## ZnS (P6_3mc): setting the in-plane stress by biaxial strain in the (0001) plane

The question is which biaxial strain in the (0001) plane brings the in-plane stress of ZnS (P6_3mc) to 0.7 GPa, within 0.2 GPa. Calculations with Stillinger-Weber in LAMMPS answer it. The set of possible settings is limited to -1.6, -0.8, +0.8 and +1.6 %.

First setting: -1.6 %. Result: -2.2 GPa. So far the result is too low. Since more stretching needs more tensile stress, the next setting is -0.8 %. It gave -0.9 GPa. A straight line through the last two results points to roughly +0.18 %. The next run uses +0.8 %, the nearest setting. It yields 0.7 GPa. The result lies within the tolerance. No further runs are needed.